For Hf2W2N5 (C2/m), we look for the biaxial strain in the (001) plane that gives a density of 12.84 g/cm³ within 0.04 g/cm³. Each run is a calculation with LDA in VASP. The setup permits calculations at 0, +1.5, +3 and +4.5 %, and no other values can be chosen.

Starting at 0 %, the value comes out as 13.32 g/cm³. It is known that stretching a crystal usually lowers its density. With the present value too high, the search therefore continues with +1.5 %, and the result is 13.07 g/cm³.

A straight line through the last two runs reaches the target at about +2.9 %. The nearest available setting is +3 %, which gives 12.82 g/cm³. This agrees with the target of 12.84 g/cm³ within the tolerance, which concludes the search after three runs.